### Locating the biaxial strain in the (0001) plane at which LiO (P6_3/mmc) attains a target density

The target is a density of 2.38 g/cm³ ± 0.01 g/cm³ for LiO (P6_3/mmc). The biaxial strain in the (0001) plane is varied and each setting is evaluated with PET-OMat-S in UPET 0.3.1. Calculations are available only at the following settings: -1.5, -0.75, 0, +0.75 and +1.5 %.

The first run, at 0 %, gives 2.31 g/cm³. The current value is too low. Since stretching a crystal usually lowers its density, the next run uses -0.75 % and gives 2.34 g/cm³. The linear estimate is -1.75 %. The nearest setting, -1.5 %, is calculated next and gives 2.38 g/cm³. As this is within tolerance of the target value, no further runs are needed.